## Ge (P6_3/mmc): mean nearest-neighbour distance controlled by shear strain between [1-100] and [0001]

A series of PBEsol+SOC calculations with VASP was used to identify the shear strain between [1-100] and [0001] at which the mean nearest-neighbour distance of Ge (P6_3/mmc) comes to 2.458 Å, within 0.001 Å. Calculations are available only at the following settings: 0, +1.5, +3 and +4.5 %.

An initial calculation at +4.5 % yields 2.455 Å. The first run used the extreme setting and returned a value that was too low. This left settings on a single side of it, of which +3 % was tried next. The result was 2.458 Å. This lies within the tolerance of the target value, and the search therefore stops here.